Here we search for the biaxial strain in the (001) plane that gives ZrTa2C3 (C2/m) a mean nearest-neighbour distance of 2.257 Å, to within 0.001 Å. The calculations are done with PBEsol, using GPAW 26.7.0. Before we look for an answer, keep in mind that calculations can only be run at a fixed set of settings, namely 0, +0.75, +1.5 and +2.25 %.

The search starts at 0 %, where the result is 2.233 Å.
Let us use what we know from physics. The current value is too low, and stretching a crystal usually moves its atoms apart. That points us toward +0.75 %, and the calculation gives 2.241 Å.
A linear estimate from the last two runs puts the target at about +2.25 %. The nearest setting we can use is +2.25 %, which gives 2.257 Å.
This is within the tolerance, so we stop. In total the search needed three runs.